## Finding the biaxial strain in the (001) plane that gives ScAlN2 (I4_1/amd) a chosen band gap

For ScAlN2 (I4_1/amd), we search for the biaxial strain in the (001) plane that brings the band gap to 0.875 eV, accepting any result within 0.005 eV. All runs use PBEsol in VASP 6.6.1. Runs are available at -0.8, 0, +0.8 and +1.6 % and at no other settings.

Starting at 0 %, we get a result of 0.839 eV. Since the result is below the target and one run gives no direction, we add a run at +0.8 %, which yields 0.878 eV. The result is close enough to the target of 0.875 eV, and no further runs are needed.